A search for a set minimum direct gap across crystals of space group P3_121

The task is to find which of 11 crystals of space group P3_121 has a minimum direct gap of 2.4 eV, within 0.2 eV. We calculate the minimum direct gap one candidate at a time with PBE in Quantum ESPRESSO.

The table below lists the volume per atom of each candidate from earlier calculations.

```
candidate  volume per atom (Å³)
GaBiO4                     16.9
GaSbO4                     16.3
GaPO4                      13.5
HfO2                       25.1
SiO2                       13.4
BaZnO2                     17.4
GeO2                       14.4
CO2                         7.4
AlBiO4                     16.7
AlSbO4                     16.4
SnO2                       18.3
```

Earlier results for crystals of space group P3_121 show that a larger volume per atom mostly goes with a smaller minimum direct gap. This guides the choice of the next candidate.

1. The first candidate is AlSbO4, with a minimum direct gap of 2.8 eV.
2. Too high. The next choice is BaZnO2, with a larger volume per atom of 17.4 Å³, and it returns 2.4 eV.

This crystal satisfies the target of 2.4 eV within the tolerance, and the search closes after two runs.